Which of these 8 rubidium-doped crystals reaches a maximum gap near the Fermi level of 7.10 eV within 0.20 eV? Running them in turn with PBEsol in GPAW. Each candidate already has a calculated change in volume per atom. The values are below.

\begin{tabular}{lrrr}
\hline
candidate & crystal structure & defect & change in volume (\%) \\
\hline
CsSi & I4\_1/acd & Rb-doped, cell of 32 atoms & -0.528 \\
KHF2 & I4/mcm & Rb-doped, cell of 32 atoms & 1.977 \\
K2PtH4 & I4/mmm & Rb-doped, cell of 28 atoms & 1.879 \\
BaCu2S2 & I4/mmm & Rb-doped, cell of 25 atoms & 0.545 \\
CsH & rock salt & Rb-doped, cell of 54 atoms & -0.559 \\
K2NaCl3 & P-3m1 & Rb-doped, cell of 24 atoms & 1.443 \\
KMgH3 & cubic perovskite & Rb-doped, cell of 40 atoms & 0.971 \\
K4HgP2 & R-3m & Rb-doped, cell of 28 atoms & 0.833 \\
\hline
\end{tabular}

Among rubidium-doped crystals, earlier results link a larger change in volume per atom to a larger maximum gap near the Fermi level in most cases. The choice follows this. Run 1 is Rb-doped K2NaCl3. Its maximum gap near the Fermi level comes out at 4.99 eV. Under target, so larger change in volume per atom next. Candidate Rb-doped KHF2, change in volume per atom 1.977 %. Result: 7.05 eV. This is the one. We stop here.